Density of AlGaIn2O6 (R3) as a function of biaxial strain in the (0001) plane

The aim of this series of runs is to find the biaxial strain in the (0001) plane at which the density of AlGaIn2O6 (R3) reaches 6.307 g/cm³, within 0.020 g/cm³. Each run is a PET-OMat-S calculation in UPET. Calculations in this data set can be run only at -2, -1, 0, +1 and +2 %, and no intermediate settings are available.

The initial run is made at 0 % and gives 6.354 g/cm³. The result up to here was too high. Given that stretching a crystal usually lowers its density, the appropriate next setting was +2 %, and it gave 6.196 g/cm³.

According to a linear estimate based on the last two runs, the target is reached at about +0.6 %. The nearest available setting is +1 %, where the result is 6.276 g/cm³. No available setting gives a result within the tolerance of the target. The two neighbouring settings 0 % and +1 % bracket 6.307 g/cm³, and the closer of them, +1 %, gives 6.276 g/cm³. A straight line between their results would reach the target at about +0.6 %.